Here I look among 11 crystals of space group C2/m for one with a density of 3.83 g/cm³ within 0.40 g/cm³, calculating each candidate in turn with r2SCAN in VASP.

Known in advance is the mean atomic mass of each candidate, as follows.

| candidate | mean atomic mass (u) |
|---|---|
| Hg | 200.59 |
| NiO2 | 30.23 |
| Ti3O5 | 27.95 |
| Na | 22.99 |
| C | 12.01 |
| NbSb2 | 112.14 |
| Se | 78.97 |
| Te | 127.60 |
| Cs | 132.91 |
| Ta2H | 120.97 |
| TiO2 | 26.62 |

In earlier results for crystals of space group C2/m, the density is mostly higher when the mean atomic mass is higher. This tells me which candidate to try. First I calculate C: 2.18 g/cm³. To bring the value up I need a higher mean atomic mass, so I calculate NiO2 (30.23 u) and find 5.04 g/cm³. A straight line through the last two results puts the target at a mean atomic mass of about 22.52 u. Of the crystals left, Na comes nearest (22.99 u), and it gives 1.01 g/cm³. Too low. I move to a higher mean atomic mass and choose Ti3O5 (27.95 u), which gives 4.27 g/cm³. The result is above the target. Next I try TiO2, whose mean atomic mass is lower (26.62 u), and obtain 4.02 g/cm³. This crystal meets the requirement, and the search ends.